This section seeks, among 10 crystals that contain hafnium, one whose formation energy is -3.3666 eV/atom within 0.1000 eV/atom. Each candidate is calculated in turn with r2SCAN in VASP 6.6.1. Each candidate's mean atomic mass is known in advance, as the following table shows.

| candidate | structure | mean atomic mass (u) |
|---|---|---|
| Hf2Co4SiGe3 | Amm2 | 83.87 |
| ZrHfGe2O6 | P4mm | 51.10 |
| Hf2SiGe3 | C2 | 100.49 |
| HfNi2 | cubic Laves | 98.63 |
| NaCaHfNbO6 | F-43m | 43.05 |
| ZrHf3Al12 | Amm2 | 59.40 |
| Hf3NbO8 | Cmmm | 63.03 |
| Cs2HfCl6 | Fm-3m | 73.00 |
| CaHf2SnO6 | Amm2 | 61.18 |
| HfTi3O8 | P-42m | 37.51 |

As earlier results for crystals that contain hafnium show, those with a higher mean atomic mass tend to have a higher formation energy, which serves as a guide in choosing candidates.

With Hf2SiGe3 as the first candidate, the result is -0.4330 eV/atom.

With the value too high, ZrHfGe2O6 follows, having a lower mean atomic mass of 51.10 u. It gives -2.4777 eV/atom.

The result is too high, so the next candidate should have a lower mean atomic mass: HfTi3O8, at 37.51 u, which gives -3.4035 eV/atom.

With this result inside the tolerance, the search among crystals ends after three runs.